For HfSi2O6 (C2), the biaxial strain in the (001) plane is to be found at which the volume per atom comes to 15.919 Å³, with a tolerance of 0.030 Å³. The runs are done with PET-OMAD-S in UPET 0.3.1. Runs can be performed at the following settings only: -0.8, 0, +0.8 and +1.6 %.

A first run at −0.8 % gives 15.303 Å³. It is known that stretching a crystal usually gives it more volume. With the current value too low, the search was therefore moved to +0.8 %, which gave 15.722 Å³. A straight line through the last two runs reaches the target at about +1.55 %. The nearest available setting, +1.6 %, gives 15.927 Å³. The target of 15.919 Å³ is reached within the tolerance. No further settings were tried.